Which strain along [001] under uniaxial stress gives Al3PN2 (Cmc2_1) a band gap of 2.04 eV within 0.02 eV? Calculations with PBE in VASP 6.6.1 answer this. Runs are restricted to -4.5, -3, -1.5 and 0 %, with no intermediate settings possible.

Starting from 0 % gives 2.54 eV. Too high a value from the first run, made at the outermost setting, leaves one side to search. Running −3 % next yields 2.22 eV. A straight line through the two latest results crosses the target at roughly −4.7 %. With −4.5 % as the nearest available setting, the run gives 2.05 eV. The tolerance is met, and the search concludes.